The search covers 9 crystals that contain niobium and looks for a shear modulus of 56.7 GPa, allowing 4.0 GPa. Candidates are calculated singly with PET-OMAD-S, using UPET. For each candidate, the formation energy is known from previous calculations. The values are as follows.

| candidate | structure | formation energy (eV/atom) |
|---|---|---|
| TaNb2V3N6 | Amm2 | -1.2805 |
| Ti3Nb3Si4 | Amm2 | -0.8195 |
| Zr3Hf2NbN6 | P3m1 | -1.8282 |
| TaNbC2 | R3m | -0.0139 |
| Zr2Nb4C3 | P-3m1 | -0.5700 |
| Ta4NbC5 | I4/mmm | -0.6788 |
| NbVC2 | R3m | 0.1157 |
| Nb3V | Fm-3m | 0.0468 |
| TaNbP2 | Pc | -1.0668 |

Since, among crystals that contain niobium, the shear modulus has mostly been lower where the formation energy is higher, the workflow takes this into account when choosing the next candidate. For Ta4NbC5, the first crystal calculated, the shear modulus is 152.2 GPa. This is too high, so the next candidate should have a higher formation energy. The choice is NbVC2, whose formation energy is 0.1157 eV/atom, and it gives 57.3 GPa. This crystal satisfies the target within the tolerance, which ends the search after two runs.